# Tuning the mean nearest-neighbour distance of MgZnO2 (R3m) by biaxial strain in the (0001) plane

Target: a mean nearest-neighbour distance of 1.975 Å for MgZnO2 (R3m), within 0.001 Å. Setting varied: biaxial strain in the (0001) plane. Method: rigid-ion Morse in LAMMPS. Keep in mind that the calculations are available at 0, +0.8, +1.6 and +2.4 % and at no other settings.

We start at +1.6 %. This gives 1.980 Å. At this point the result is too high. It is known that stretching a crystal usually moves its atoms apart. Following that, the next run uses +0.8 %, and the value there is 1.975 Å. That result is close enough to the target, and the search ends.